Target: a minimum direct gap of 2.54 eV ± 0.01 eV for BaS (rock salt). Setting varied: pressure. Method: rSCAN in GPAW. Runs are available only at 0, 2, 4 and 6 GPa.

Run 1 at 0 GPa: 2.63 eV.
The starting run, at the edge of the range, returned a value above the target. This leaves settings on a single side. The run with 2 GPa follows and yields 2.54 eV.
The result matches the target of 2.54 eV within the tolerance, so the search stops after two runs.